For Ga3AlN4 (P-43m), the biaxial strain in the (110) plane was sought at which the band gap equalled 3.344 eV to within 0.030 eV. The band gap was calculated with TASK using GPAW 26.7.0. Structural relaxation had been carried out separately, with LDA, prior to these calculations. No settings other than 0, +1, +2 and +3 % could be used for the runs.

The search began at 0 %, where the result was 3.767 eV. Because the opening run sat at an extreme of the range and its result exceeded the target, the search continued from the one side left open. Setting +1 % was tried next and yielded 3.571 eV. A straight line through the last two results reached the target at about +2.2 %. The nearest available setting was +2 %, which gave 3.365 eV. As this was within the tolerance, the search stopped at that point.